Exercise: search 15 crystals that contain boron for a density of 5.920 g/cm³. The tolerance is 0.100 g/cm³. We calculate one candidate at a time with PET-OMAD-S in UPET 0.3.1.

Each candidate's mean atomic mass is given below. These values are known before the search begins.

\begin{tabular}{lrr}
\hline
candidate & structure & mean atomic mass (u) \\
\hline
InB3P4 & I-42m & 33.89 \\
Al3B3P2N4 & Cm & 19.28 \\
B4BiAsP2 & Pmm2 & 48.64 \\
GaB3P2N2 & Cm & 24.01 \\
ScGa2BN4 & Pm & 31.41 \\
AlB2PN2 & P3m1 & 17.93 \\
Al2BP3 & P3m1 & 26.28 \\
In3B3AsN5 & P3m1 & 43.49 \\
NaBSe2 & P3m1 & 47.94 \\
B3SbAsP & Cm & 43.35 \\
ScBN2 & P4/mmm & 20.95 \\
LiBC5 & Amm2 & 11.11 \\
LuMg2B6 & Cmmm & 32.05 \\
HfTaB2 & P4/mmm & 95.27 \\
GaAg2BSe4 & I-4 & 76.52 \\
\hline
\end{tabular}

We can use a trend found in earlier results for crystals that contain boron. In these crystals, the density is mostly higher where the mean atomic mass is higher. That guides our choice. Step 1: calculate LuMg2B6. The result is 5.345 g/cm³. The result falls short of the target. The next candidate should have a higher mean atomic mass. We take InB3P4, whose mean atomic mass is 33.89 u, and obtain 3.935 g/cm³. For InB3P4, the value went the wrong way. So the mean atomic mass does not fully determine the outcome. The search goes on. We are below the target. We therefore move to a higher mean atomic mass. The candidate B4BiAsP2 has 48.64 u and gives 5.846 g/cm³. This is within the tolerance. So this crystal is the one we were looking for.